**Search among point defects in crystals that contain nitrogen for a specified defect formation energy**

Among 12 point defects in crystals that contain nitrogen, one is sought whose defect formation energy equals 3.738 eV to within 0.200 eV. Calculations with PET-OMAD-S in UPET 0.3.1 are made for a single candidate at a time. The outward shift of the neighbours of each candidate is known from earlier calculations and is listed below.

```
candidate,crystal structure,defect,mean outward shift of neighbours (Å)
HfTi2N3,P-3m1,"Ti vacancy (site 3 of 3), cell of 47 atoms",0.07
ZrHf3Ti2N6,C2/m,"Ti-on-Hf antisite (site 1 of 2), cell of 24 atoms",-0.03
AlGa3As2N2,P3m1,"As vacancy (next to 3 Al and 1 Ga), cell of 31 atoms",-0.13
ZrHfNbN3,I4mm,"Nb-on-Hf antisite, cell of 30 atoms",0.02
Zr2Hf3N5,C2/m,"Hf-on-Zr antisite, cell of 30 atoms",-0.04
Hf3CN2,P-3m1,"C-on-N antisite, +0.8% biaxial strain in the (0001) plane, cell of 24 atoms",-0.02
YSc4N5,Immm,"N vacancy (site 3 of 3), cell of 29 atoms",0.11
ScN,I4/mmm,"Sc vacancy, −3% biaxial strain in the (001) plane, cell of 31 atoms",0.11
Ti2TaWN2,P4mm,"W-on-Ti antisite (site 1 of 2), cell of 24 atoms",0.01
Hf3TiC2N2,P4mm,"C-on-N antisite (next to 5 Hf and 1 Ti), cell of 32 atoms",-0.02
Y2AlInN4,R3m,"Al-on-In antisite, cell of 32 atoms",-0.12
AlGa2N3,Cmc2_1,"Al-on-Ga antisite (site 2 of 2), cell of 24 atoms",-0.04
```

Among point defects in crystals that contain nitrogen, a larger outward shift of the neighbours has mostly gone with a higher defect formation energy in earlier results. This trend is used to choose which candidate to try.

First to be calculated is the C-on-N antisite in Hf3CN2, with a defect formation energy of 1.560 eV.

The value falls short of the target, so the next candidate should have a larger outward shift of the neighbours. The Ti vacancy in HfTi2N3, at 0.07 Å, gives 3.758 eV.

This crystal is therefore the one being looked for.